Sought is the biaxial strain in the (0001) plane at which In4Te2SeS (P3m1) has an in-plane stress of −0.460 GPa, within 0.100 GPa. Calculations with PBE+D3(BJ) in VASP 6.6.1 are used. Runs are restricted to -1.5, -0.75, +0.75 and +1.5 %, and no other settings can be used.

At −1.5 %, a value of −1.028 GPa is obtained. It is known that more stretching needs more tensile stress. With the current value too low, +0.75 % was therefore chosen next, and 0.463 GPa was obtained.

From a straight line through the last two results, the target is expected at about −0.64 %. The run at −0.75 %, the nearest possible, gives −0.492 GPa. The target of −0.460 GPa is thus met within the tolerance, and the search is concluded after three runs.